At what biaxial strain in its plane does the band gap of Sn4SeS3 (single layer) reach 1.032 eV, within 0.010 eV? We answer this with calculations using PBEsol in VASP. Only the following settings are available for runs: 0, +0.75, +1.5 and +2.25 %.

The run at 0 % comes first and gives 0.755 eV.
An initial calculation at the limit of the range gave a value below the target. Only settings in one direction are therefore left, and +0.75 % follows with 0.847 eV.
A straight line through the last two runs reaches the target at about +2.26 %. The nearest available setting is +2.25 %, which gives 1.037 eV.
Since this is within the tolerance, the search is finished after three runs.